I wanted to find the biaxial strain in the (0001) plane at which Mg5Zn3O8 (R3m) had a mean nearest-neighbour distance of 2.1487 Å, to within 0.0010 Å, and ran PBE calculations in VASP to find it. The set of settings open to calculation was -1, -0.5, 0, +0.5 and +1 %, and nothing else.

Starting at 0 %, I got 2.1378 Å. With the result too low, I used the fact that stretching a crystal usually moves its atoms apart to pick the side of the next step. +0.5 % gave 2.1431 Å. Drawing a straight line through the last two results put the target at roughly +1.03 %, so I ran the closest available setting, +1 %. It gave 2.1484 Å. Since that was close enough to 2.1487 Å, no further runs were needed.